The workflow calculates the band gap of 9 crystals that contain nitrogen, one at a time. It stops when a result lies within 0.100 eV of 2.530 eV. The calculations use PBE in VASP 6.6.1. Structure relaxation was done in a separate step with PBEsol.

The following table lists the mean atomic mass of the candidates, which is already known.

| candidate | structure | mean atomic mass (u) |
|---|---|---|
| Sc4GaN5 | C2/m | 31.96 |
| Sc2GaN3 | I4/mmm | 33.61 |
| ZrSi2N4 | Imma | 29.06 |
| Zr3Nb2WN6 | Cmmm | 60.61 |
| Ge3N4 | P31c | 39.13 |
| WN | NiAs type | 98.92 |
| YAl2GaN4 | I4/mmm | 33.58 |
| Ti2SiGeN4O2 | P1 | 28.45 |
| ScBN2 | R3m | 20.95 |

Among crystals that contain nitrogen, a higher mean atomic mass mostly goes with a smaller band gap. The search uses this to choose the next candidate. ZrSi2N4 is calculated first. It gives 0.197 eV. The target is higher than this result. The next choice is ScBN2, whose mean atomic mass is lower, at 20.95 u. It gives 2.538 eV. This crystal meets the tolerance. The search among candidates is complete.